The task was to determine at which biaxial strain in the (110) plane CoSi2 (fluorite) has a maximum zone-centre phonon frequency without LO shift of 371 cm⁻¹ to within 3 cm⁻¹. I answered it with PBEsol runs in VASP 6.6.1. Calculations can be carried out at -2.25, -1.5, -0.75 and 0 % and at no other setting.

The first run, at 0 %, gave 344 cm⁻¹.
I started at the end of the available range and got a value that was too low. That leaves only the settings on one side, and I continued with −0.75 %, which gave 355 cm⁻¹.
A straight line through the last two runs reaches the target at about −1.84 %. The nearest available setting is −1.5 %, which gave 366 cm⁻¹.
The last step went the right way but not far enough, so I ran −2.25 % next. It gave 381 cm⁻¹.
I found no setting that gives 371 cm⁻¹ within the tolerance. The settings −2.25 % and −1.5 % are adjacent, and their results lie on either side of the target without reaching it. Of the two, −1.5 % comes closest with 366 cm⁻¹. Interpolating linearly, the target would be reached at about −1.75 %.